The task was to find the thickness of a film with (100) faces that brought the electron affinity of SiO2 (rutile) to 3.590 eV, within 0.006 eV. Each run was an LAK calculation done in VASP. As a first step, done beforehand, the crystal structures had been relaxed with PBEsol. We restricted ourselves to 6.3, 10.5, 14.7 and 18.9 Å, because no calculations could be carried out at any other setting.

At 14.7 Å, the first calculation gave 3.604 eV. Too high. One run did not tell us the direction, so we made a second one at 10.5 Å and got 3.655 eV. We had stepped the wrong way. A run on the other side, at 18.9 Å, gave 3.590 eV. Since this was close enough to the target of 3.590 eV, no further runs were needed.